**Search among crystals of space group F-43m for a prescribed Fermi velocity**

Which of 13 crystals of space group F-43m has a Fermi velocity of 10.6 ×10⁵ m/s within 0.3 ×10⁵ m/s? To answer this, the Fermi velocity was calculated candidate by candidate using LDA in GPAW. The table below lists the mean nearest-neighbour distance of each candidate as known from earlier calculations.

| candidate | mean nearest-neighbour distance (Å) |
|---|---|
| MnCoRhGe | 2.51 |
| TiAlCuW | 2.63 |
| LiAgPtSn | 2.74 |
| Li2AlAg | 2.66 |
| LiInAuSn | 2.93 |
| Fe2CoGe | 2.41 |
| Li2InRh | 2.67 |
| TaAlCuPt | 2.66 |
| MgAgPdSn | 2.80 |
| NbAlCuPt | 2.66 |
| Li2GaAu | 2.64 |
| TaRuWMo | 2.70 |
| Li2GaIr | 2.54 |

Within crystals of space group F-43m, earlier results link a larger mean nearest-neighbour distance to a higher Fermi velocity in most cases. The candidates were chosen on this basis.

The search starts with TaRuWMo, which gives 4.1 ×10⁵ m/s. Since the value falls short of the target, MgAgPdSn was taken next because of its larger mean nearest-neighbour distance of 2.80 Å. The result is 11.0 ×10⁵ m/s. Linear estimate: a mean nearest-neighbour distance of about 2.79 Å. Nearest remaining candidate: LiAgPtSn, with 2.74 Å. Result: 10.6 ×10⁵ m/s. With this result within the tolerance, the search is complete. It required three runs.